At which biaxial strain in the (0001) plane does the in-plane stress of Hg2SeS (P3m1) reach -0.8 GPa, within 0.2 GPa? This is determined here through LDA calculations in SIESTA. Results can be obtained at -2.4, -1.2, +1.2 and +2.4 %. Intermediate or additional settings are not available.

Starting at +1.2 %, the value obtained is 0.9 GPa. At this stage the result is too high. It is known that more stretching needs more tensile stress. The search therefore moves to -1.2 %, where the value is -0.9 GPa. The value is sufficiently close to the target of -0.8 GPa, and the search is complete after two runs. Interpolation between the calculated points gives about -1.07 % for a value of exactly -0.8 GPa.